**Finding the biaxial strain in the (001) plane that gives NaTaO3 (cubic perovskite) a desired minimum direct gap**

Suppose we need the minimum direct gap of NaTaO3 (cubic perovskite) to be 3.51 eV, within 0.01 eV. Calculations with r2SCAN in VASP 6.6.1 tell us which biaxial strain in the (001) plane achieves this. Calculations are available only at the following settings: 0, +1, +2 and +3 %.

At +3 %, the first run gives 3.36 eV. The opening run was placed at the edge of the range of settings. Its result fell short of the target, which leaves only the settings on one side to explore. Moving to +2 % gives 3.43 eV. The last two runs, joined by a straight line, suggest about +0.9 %. We therefore try +1 %, the nearest available setting, which gives 3.49 eV. We are closer but not there yet, so the next run goes further, to 0 %. It yields 3.54 eV. Between 0 % and +1 % the result passes through 3.51 eV, but no available setting lies close enough to it. The best we can offer is +1 %, which gives 3.49 eV. If the results change linearly between the two settings, the target would be met at about +0.6 %.